### Selection by formation energy among crystals that contain yttrium

PBE calculations in VASP 6.6.1 are used to identify, among 13 crystals that contain yttrium, a crystal whose formation energy equals -0.604 eV/atom within 0.100 eV/atom. One candidate is calculated at a time. For each candidate, the mean nearest-neighbour distance obtained in earlier calculations is summarised in the table below.

| candidate | mean nearest-neighbour distance (Å) |
|---|---|
| YTaSi2O8 (I-4) | 1.7489 |
| YZr2Al3Ni3 (Cm) | 2.5847 |
| YScAlGaN4 (P2/m) | 2.0856 |
| YAgSO (I-4m2) | 2.4890 |
| YPt2Si2 (P4/nmm) | 2.5797 |
| YNi2P2C (I4/mmm) | 2.0381 |
| LaYAl2O6 (Pm) | 1.9620 |
| Y2O3 (R-3m) | 2.0555 |
| YInSb2N4 (Pmm2) | 2.2741 |
| LaYNb2O8 (I-4) | 1.9712 |
| Y3Ti2AlO9 (P-3m1) | 2.0245 |
| Y4GaN5 (R3m) | 2.1856 |
| Y2Sc3Al2InN8 (Pmm2) | 2.2021 |

For crystals that contain yttrium, it is known from earlier results that the formation energy is mostly higher where the mean nearest-neighbour distance is larger. This relation is applied when candidates are chosen.

The search begins with LaYNb2O8, for which a formation energy of -3.196 eV/atom is calculated.

A larger mean nearest-neighbour distance is sought next because the value is too low, and YPt2Si2, with a mean nearest-neighbour distance of 2.5797 Å, gives -1.093 eV/atom.

The value falls short of the target, so a candidate with a larger mean nearest-neighbour distance is chosen. For YZr2Al3Ni3 (2.5847 Å), -0.637 eV/atom is obtained.

The target of -0.604 eV/atom is met by YZr2Al3Ni3, for which -0.637 eV/atom is obtained after three runs.